The aim was to find, among 11 crystals of space group P4/mmm, a crystal whose formation energy is −2.75 eV/atom to within 0.10 eV/atom. Each candidate was calculated separately using r2SCAN in VASP. For each candidate, the mean nearest-neighbour distance from earlier calculations is as follows.

```
candidate  mean nearest-neighbour distance (Å)
Sr2VInO6                                2.0997
BaNa2IN                                 2.7414
Sr2ScTaO6                               2.1356
Cd7Si                                   3.0867
Ba2YTaO6                                2.2166
Ca2YPC                                  2.6059
Al2TeSe                                 2.9636
In6Pd                                   2.9164
In6Pt                                   2.9223
In6Ni                                   2.8195
HfTiPb2O6                               2.1453
```

For crystals of space group P4/mmm, previous results indicate that the mean nearest-neighbour distance and the formation energy tend to rise together: where the mean nearest-neighbour distance is larger, the formation energy is mostly higher as well. This informs the order of candidates.

For the first candidate, In6Pd, the formation energy comes out as −0.15 eV/atom.

The value is too high. Moving to a smaller mean nearest-neighbour distance, the next candidate was HfTiPb2O6, with 2.1453 Å, and it gave −2.68 eV/atom.

The result agrees with −2.75 eV/atom, which identifies this crystal as the one sought.